Finding the biaxial strain in the (001) plane that gives AuCl3 (P2_1/c) the desired reflectance at 589 nm

This section follows a search for the biaxial strain in the (001) plane that brings the reflectance at 589 nm of AuCl3 (P2_1/c) to 27.58 %, with a tolerance of 0.05 %, based on r2SCAN+D3(BJ) runs in VASP. Runs are available at 0, +0.75, +1.5 and +2.25 % and at no other settings, which means the setting in question can only be one of these.

A first calculation at 0 % yields 28.43 %.
With the first run placed at an extreme setting and its result too high, the remaining choices all lay on one side of it. The search therefore continued with +1.5 %, and the result there was 27.58 %.
The run at +1.5 %, with 27.58 %, meets the target of 27.58 %, and the search ends after two runs.